The aim is to find which of 13 crystals that contain titanium has a quasiparticle mass enhancement of 1.696, to within 0.050. The quasiparticle mass enhancement is calculated for one candidate at a time with PBEsol+DMFT in w2dynamics. Before these calculations, the structures had been relaxed using PBEsol. The DMFT results are for the paramagnetic state at 600 K. The candidates and their maximum lasting d-shell moment, taken from earlier calculations, are shown below.

| candidate | structure | max. lasting moment of a d shell (μB) |
|---|---|---|
| TiTaVC3 | Imm2 | 0.195 |
| Ti4Al3CoCu8 | P4/mmm | 0.745 |
| SrTiNiAs2 | I-4m2 | 0.071 |
| Ti2NbCo4Ag | P2/m | 0.429 |
| TiAl5AgW2 | Fmm2 | 0.234 |
| Ti2AlN | R-3m | 0.099 |
| TiSi2 | Fddd | 0.070 |
| TiVO4 | Cmmm | 0.888 |
| TiPd | P2_1/m | 0.287 |
| Ti3CoS6 | R-3 | 0.656 |
| TiVO4 | Pmn2_1 | 0.772 |
| Zr2HfTiN2 | Amm2 | 0.072 |
| TiAg3 | P6_3/mmc | 0.878 |

For crystals that contain titanium, previous results suggest that the quasiparticle mass enhancement is mostly larger when the maximum lasting d-shell moment is larger, and the candidates are chosen with this in mind.

The first candidate is TiTaVC3, with a quasiparticle mass enhancement of 1.146.

Since this lies below the target, the next candidate is Ti3CoS6, with a larger maximum lasting d-shell moment of 0.656 μB. It gives 1.697.

This is the crystal that matches 1.696, so the search finishes here.